# Search for a volume per atom target among crystals that contain thallium

Problem: which of 9 crystals that contain thallium has a volume per atom of 26.7 Å³ within 1.0 Å³? The volume per atom is calculated one candidate at a time with MACE-MPA-0 in MACE 0.3.16.

For every candidate the mean atomic mass is available in advance:

```
candidate   structure  mean atomic mass (u)
Zr2TlSbO6        Amm2                 60.46
Tl2CdGeTe4      I-42m                138.03
YTlGe2N4          I-4                 61.82
KTlI2          P4/mmm                124.32
TlNi2S2        I4/mmm                 77.18
K2CrTlF6        Fm-3m                 44.86
InTlBi2        P4/mmm                184.29
GaInTl2Se4      I-42m                113.65
CsTlI2Br       P4/mmm                134.20
```

The choice is guided by earlier results for crystals that contain thallium, in which a higher mean atomic mass was mostly accompanied by a larger volume per atom.

1. The first candidate is YTlGe2N4, with a volume per atom of 14.7 Å³.
2. The result falls short of the target. The next candidate has a higher mean atomic mass: GaInTl2Se4 (113.65 u), giving 29.2 Å³.
3. The result exceeds the target. The next candidate has a lower mean atomic mass: TlNi2S2 (77.18 u), giving 18.2 Å³.

Search for 26.7 Å³: closed without a match. The mean atomic mass sought lies between 77.18 u and 113.65 u, as inferred from the results so far and from the search rule. No remaining candidate lies in that interval. Best result: 29.2 Å³, for GaInTl2Se4.